### Search among crystals of space group P-6m2 for a set transverse speed of sound

We search 9 crystals of space group P-6m2 for a transverse speed of sound of 3.569 km/s, allowing 0.070 km/s. The transverse speed of sound of each candidate is computed separately with PBEsol in the unnamed plane-wave code. For each candidate, the volume per atom is known from earlier calculations and is shown below.

```
candidate  volume per atom (Å³)
NbAlWC                     13.7
Ni2SnBi                    17.7
Ta2NbN3                    10.6
ZrTaN2                     11.0
HfNb2VN4                   10.2
Ti4InSnC2                  14.6
W3Mo2C5                    10.2
La2HS2F                    18.2
K2ZnCdP2                   25.6
```

For crystals of space group P-6m2, earlier results link a larger volume per atom to a lower transverse speed of sound in most cases. Candidates are picked with this in mind. The first result, for Ta2NbN3, is 4.383 km/s. Too high. The next choice is Ti4InSnC2, whose volume per atom of 14.6 Å³ is larger, and its result is 4.052 km/s. Since the value is above the target, we turn to Ni2SnBi, with a larger volume per atom of 17.7 Å³. It returns 2.216 km/s. The search ends without a match. From the results so far and the rule that guided the search, the wanted crystal should have a volume per atom between 14.6 Å³ and 17.7 Å³, but none of the untried candidates lies in that range. The closest result was that of Ti4InSnC2, at 4.052 km/s.